For Al2Ru (Fddd), the share of Al replaced by Ga that gives a formation energy of −0.41 eV/atom, within 0.01 eV/atom, is sought with PET-OMat-S+D3(BJ) calculations in UPET. The search is limited to runs at 0, 25, 50, 75 and 100 %.

The search starts at 0 % and gets −0.68 eV/atom. The first run used the extreme setting and gave a value that is too low, so only settings on one side remain. The next is 25 %, which gives −0.62 eV/atom. Not far enough yet. Continuing to 75 % gives −0.48 eV/atom. A linear estimate from the last two runs puts the target near 100 %. The closest setting, 100 %, yields −0.41 eV/atom. This is within tolerance of the target, −0.41 eV/atom, and the search ends after four runs.